The goal is a band gap of 1.17 eV, within 0.10 eV, found among 14 crystals of three elements. The band gap of each candidate is calculated in turn with r2SCAN+D4 in VASP.

Earlier calculations give the mean nearest-neighbour distance for each candidate:

```
candidate          mean nearest-neighbour distance (Å)
InAlN2 (Pmn2_1)                                  1.940
ZnCdO2 (P4/mmm)                                  2.259
Al4SbAs3 (Amm2)                                  2.479
GaInS2 (P6_3mc)                                  2.429
NaHO (Cmcm)                                      1.402
Al4As3P (Amm2)                                   2.409
InSbSe3 (R3m)                                    2.759
B2SbP (P-4m2)                                    2.067
NaInBr4 (P3m1)                                   2.867
InTl2Bi3 (P4/mmm)                                3.322
Al2Ga3As5 (R3m)                                  2.445
Mg3Te2Se (P3m1)                                  2.672
GaAlP2 (P3m1)                                    2.355
Ag3AsO3 (R3c)                                    1.974
```

Among crystals of three elements, a larger mean nearest-neighbour distance has mostly gone with a smaller band gap in earlier results. That guides the choice here.

Candidate one is NaHO, which gives 3.77 eV. The result is too high. We move to Al4SbAs3, whose mean nearest-neighbour distance is larger at 2.479 Å, and get 1.11 eV. Found it after two runs. The search ends.